Choosing one of the crystals that contain arsenic by its longitudinal speed of sound

The question here was which of the 12 crystals that contain arsenic reaches a longitudinal speed of sound of 6.22 km/s to within 0.10 km/s. I used PET-OMat-S in UPET and calculated the candidates one after the other.

I started from earlier calculations of the mean nearest-neighbour distance, which I collected for all candidates in this table:

| candidate | structure | mean nearest-neighbour distance (Å) |
|---|---|---|
| Al4CdAs4Se | R3m | 2.4896 |
| GaIn4As3P2 | Imm2 | 2.5406 |
| Al4AsP3 | Cm | 2.3948 |
| GaAuAsP | Pmm2 | 2.4058 |
| In3SbAsP | Cm | 2.6561 |
| Ga2InSbAs2 | P3m1 | 2.5859 |
| Al5Ga6InSb9As3 | Cm | 2.6180 |
| AlGa2As3 | R3 | 2.4843 |
| GaIn3As4 | P-43m | 2.5827 |
| Al8As5P3 | Pm | 2.4248 |
| Al4As3P | P-43m | 2.4348 |
| Na4PdPtAs4 | C2/m | 2.7444 |

My choice was guided by a trend in earlier results for crystals that contain arsenic: those with a larger mean nearest-neighbour distance mostly have a lower longitudinal speed of sound.

I began the search with Al8As5P3 and obtained 6.38 km/s.

This was too high, so I chose a crystal with a larger mean nearest-neighbour distance next: Al4As3P, whose mean nearest-neighbour distance is 2.4348 Å. It gave 6.16 km/s.

I took this crystal as the answer, having made two runs.